# Effective electron mass among crystals that contain selenium

Which of these 15 crystals that contain selenium has an effective electron mass of 0.65 mₑ, within 0.03 mₑ? Each candidate is calculated in turn, with r2SCAN+D3(BJ) in VASP.

The table lists the minimum direct gap of each candidate. The values come from earlier calculations.

```
candidate,minimum direct gap (eV)
Ga4TeSe3 (Cm),1.131
Bi2Se2ICl (Pmn2_1),1.978
Hf4SeS7 (P3m1),1.712
Ga3InSe4 (P2_1/m),1.197
Bi6Te3Se4S2 (P-1),1.171
Se3Cl2 (P2_1/c),1.858
GaInTeSe (P-6m2),0.721
GeSnSe2S2 (Pm),0.718
WMo3Se2S6 (Pmm2),1.409
Mo2TeSe2S (Pm),1.089
Ga3SbTe4Se2 (Pm),0.824
In4TeSeS2 (Cm),1.004
LiGeBSe4 (I-4),2.580
HSe (P4_12_12),2.991
GaSb3Te2SeS3 (Cm),0.641
```

In crystals that contain selenium, the effective electron mass is mostly larger where the minimum direct gap is larger. Earlier results show this, and we use it to choose.

The first candidate is GaSb3Te2SeS3. Its effective electron mass comes out at 0.30 mₑ. Too low. Next comes a crystal with a larger minimum direct gap, WMo3Se2S6 (1.409 eV). Result: 0.56 mₑ. Draw a straight line through the last two results. The target falls at a minimum direct gap of roughly 1.675 eV. Next: Hf4SeS7, with 1.712 eV. It gives 0.64 mₑ. This crystal matches the target 0.65 mₑ. The search stops after three runs.